We look for the biaxial strain in the (010) plane that brings the density of FeSe2 (Pnnm) to 7.221 g/cm³. A deviation of 0.020 g/cm³ is allowed. The method is LDA+U, in VASP 6.6.1. The available settings are -1, 0, +1 and +2 %, and no others.

First run: 0 %. Result: 7.463 g/cm³. The value so far is too high. We know that stretching a crystal usually lowers its density. So the next setting is +2 %. It gives 7.209 g/cm³.

This meets the target 7.221 g/cm³. No further runs are needed. To hit 7.221 g/cm³ exactly, interpolation suggests a setting of about +1.91 %.